### Finding the thickness of a film with (11-20) faces that gives Cd2PI (P3m1) a chosen minimum direct gap

Our target is a minimum direct gap of 2.8 eV for Cd2PI (P3m1), within 0.1 eV. We vary the thickness of a film with (11-20) faces and calculate each setting with revTPSS in VASP. The calculations start from crystal structures that PBEsol has already relaxed. Here the calculation accepts only a few settings, namely 4.3, 6.5, 8.7 and 10.9 Å.

At 8.7 Å, our first run yields 1.5 eV.

We fall short of the target, but one point does not tell us which way to move. A second run at 4.3 Å gives 2.8 eV. The result matches 2.8 eV within the tolerance, which ends the search.